At which pressure does the mean nearest-neighbour distance of FeNi (P4/mmm) come to 2.472 Å, within 0.004 Å? Calculations with PBE, carried out in GPAW, are used to answer this. Calculations can be carried out only at the following settings: 0, 5, 10 and 20 GPa.

The initial calculation at 0 GPa yields 2.517 Å. With the value too high, the choice of the next setting follows from physics: pressure usually brings the atoms closer together. The run at 10 GPa gives 2.474 Å. This result is acceptable within the tolerance, which ends the search.